Finding the share of Ge replaced by Si at which Ge3N4 (I-43d) reaches a target volume per atom

At which share of Ge replaced by Si does the volume per atom of Ge3N4 (I-43d) come to 10.63 Å³, within 0.10 Å³? This was determined from PBEsol calculations in VASP. Only the settings 0, 16.7, 50, 83.3 and 100 % are accessible in the present set of runs.

The first run, at 100 %, gives 9.61 Å³. 50 % was tried next, because the first run, made at the end of the range of settings, gave a value that was too low and left candidates on one side only. It gave 10.42 Å³. Moving further in the same direction, to 16.7 %, yields 10.99 Å³. Neither 16.7 % nor 50 %, which are neighbouring settings, gives a result within the tolerance, although the target of 10.63 Å³ lies between their values. The closest result is that of 50 %, namely 10.42 Å³. A linear estimate between the two points gives about 38 %.

The runs described above are listed below in the order in which they were performed.

| share replaced (%) | volume per atom (Å³) |
|---|---|
| 100 | 9.61 |
| 50 | 10.42 |
| 16.7 | 10.99 |